**Searching bismuth-doped crystals for a target change in volume per atom**

Among 11 bismuth-doped crystals, we want one whose change in volume per atom is 1.664 %, within 0.200 %. The change in volume per atom is calculated for each candidate in turn, with r2SCAN in VASP. Here is the distance to the site's neighbours of each candidate, taken from earlier calculations:

```
candidate    crystal structure                      defect  mean distance to neighbours (Å)
WSi2                    I4/mmm  Bi-doped, cell of 48 atoms                           2.7423
Ga3CuAs2Te2              P-4m2  Bi-doped, cell of 32 atoms                           2.6686
GeSnO4                 P-42_1m  Bi-doped, cell of 24 atoms                           2.1667
ZnCdO2                    P3m1  Bi-doped, cell of 36 atoms                           2.2228
ZnCd2HgTe4                P3m1  Bi-doped, cell of 32 atoms                           2.7850
Al4SbAs3                  Pmm2  Bi-doped, cell of 32 atoms                           2.6744
VO2                   P4_2/mnm  Bi-doped, cell of 24 atoms                           2.2319
Sn2PbTeSe2                P2_1  Bi-doped, cell of 24 atoms                           3.2188
Sr3GeO5                  P-43m  Bi-doped, cell of 36 atoms                           2.0906
Si3Ge3N8                  Imm2  Bi-doped, cell of 28 atoms                           2.1073
SiS2                    P2_1/c  Bi-doped, cell of 36 atoms                           2.6127
```

For bismuth-doped crystals, earlier results point to a trend: as the distance to the site's neighbours goes up, the change in volume per atom mostly goes down. So a larger distance to the site's neighbours suggests a smaller change in volume per atom, and we pick accordingly. For the first candidate, Bi-doped ZnCd2HgTe4, the change in volume per atom is 0.215 %. Too low. Next is Bi-doped Ga3CuAs2Te2, whose distance to the site's neighbours is smaller at 2.6686 Å, and it gives 2.185 %. From the last two runs, a linear estimate suggests a distance to the site's neighbours near 2.6994 Å. Bi-doped Al4SbAs3 is closest among the rest at 2.6744 Å, and it comes out at 0.472 %. That wraps up the search. Going by the results so far and the rule we used to guide it, the crystal we want should have a distance to the site's neighbours between 2.6686 Å and 2.6744 Å, but none of the untried candidates falls in that range. The closest result was Bi-doped Ga3CuAs2Te2's, at 2.185 %.